## A target density of states near the Fermi level among films that contain silicon

Out of 11 films that contain silicon, one is sought whose density of states near the Fermi level equals 0.38 states/eV per atom within 0.02 states/eV per atom. The density of states near the Fermi level is computed candidate by candidate with r2SCAN in the unnamed code.

The starting point is the mean nearest-neighbour distance of each candidate, taken from earlier calculations. The table lists them.

```
candidate	crystal structure	film	mean nearest-neighbour distance (Å)
ScNbSi2(010)	Pmc2_1	5.2 Å	2.52
Co2NiSi6(11-20)	P-3m1	7.5 Å	2.29
MgSi(010)	P-1	5.8 Å	2.55
Si7C(010)	Cm	5.4 Å	2.08
Zr2WSi2(100)	P4/mbm	6.7 Å	2.59
TiSi2(001)	Fddd	6.4 Å	2.53
TiNbSi4(010)	Amm2	5.3 Å	2.48
CoNiSi4(110)	C2/m	10.8 Å	2.28
NbSiAs(100)	P4/nmm	5.2 Å	2.58
Ti3V2Si10(001)	–	11 Å, V at the surface	2.46
Ti5Si3C2(010)	–	9 Å, C at the surface	2.13
```

In films that contain silicon, the density of states near the Fermi level has mostly increased with the mean nearest-neighbour distance in earlier results. The search relies on this tendency when choosing candidates. First, ScNbSi2(010) is examined. Its density of states near the Fermi level is 0.82 states/eV per atom. This result is too high. A crystal with a smaller mean nearest-neighbour distance is taken next. This is Ti5Si3C2(010), with a mean nearest-neighbour distance of 2.13 Å, and it gives 0.37 states/eV per atom. This crystal is therefore the one sought, and the search ends.